The task: find the biaxial strain in the (001) plane at which the in-plane stress of Na3ClO (Pm-3m) comes to −1.1 GPa, within 0.2 GPa. The runs use LDA in the unnamed code. Only a limited set of settings is available. It consists of -2, -1, +1 and +2 %.

The first run, at −2 %, gives −2.3 GPa. Our value is too low. Because more stretching needs more tensile stress, the search moves toward −1 %. That run gives −1.1 GPa. Close enough. The target of −1.1 GPa is reached, and the search ends after two runs.